# Finding a crystal with a wanted c-axis thermal expansion coefficient at 300 K among crystals that contain bismuth

Using PET-OMAD-S in UPET 0.3.1, we will calculate the c-axis thermal expansion coefficient at 300 K of 11 crystals that contain bismuth one by one until we find one at 35 ×10⁻⁶/K, allowing a deviation of 2 ×10⁻⁶/K. Since the formation energy of each candidate was calculated earlier, we can list it right away:

| candidate | structure | formation energy (eV/atom) |
|---|---|---|
| Mg3Bi2 | P-3m1 | −0.2417 |
| CaMg2Bi2 | P-3m1 | −0.5769 |
| CsBiS2 | R-3m | −0.8226 |
| Sr2Bi | I4/mmm | −0.8012 |
| KCdBi | P4/nmm | −0.3286 |
| Ca2Bi | I4/mmm | −0.8103 |
| RbBiS2 | R-3m | −0.8189 |
| BaLiBi | P6_3/mmc | −0.8666 |
| Sr2CaBi2 | P-3m1 | −0.8800 |
| K3Bi | P6_3/mmc | −0.3812 |
| KBiS2 | R-3m | −0.8367 |

For crystals that contain bismuth, earlier results show a common pattern: when the formation energy is higher, the c-axis thermal expansion coefficient at 300 K is mostly larger as well. Let's use that to pick candidates.

1. The first candidate is K3Bi, and its c-axis thermal expansion coefficient at 300 K comes out as 23 ×10⁻⁶/K.
2. That falls short, so the next candidate is Mg3Bi2, with a higher formation energy of −0.2417 eV/atom. Its result is 36 ×10⁻⁶/K.

Here we have found the crystal we wanted, after two runs.